**Setting the lattice parameter c of B2PN (Amm2) through the pressure**

Calculations with rVV10, carried out in the unnamed code, are used to find the pressure at which B2PN (Amm2) has a lattice parameter c of 15.1133 Å, to within 0.0030 Å. At settings other than 0, 1, 2 and 3 GPa, no runs could be done.

At 0 GPa, the first calculation yields 15.1550 Å. It is known that pressure usually shortens the lattice parameters. With the current value too high, the search therefore moves to 1 GPa, where the result is 15.1341 Å.

A straight line fitted through the two latest points meets the target near 2.0 GPa. The closest setting available, 2 GPa, yields 15.1151 Å. This lies within the tolerance, and the search ends after three runs.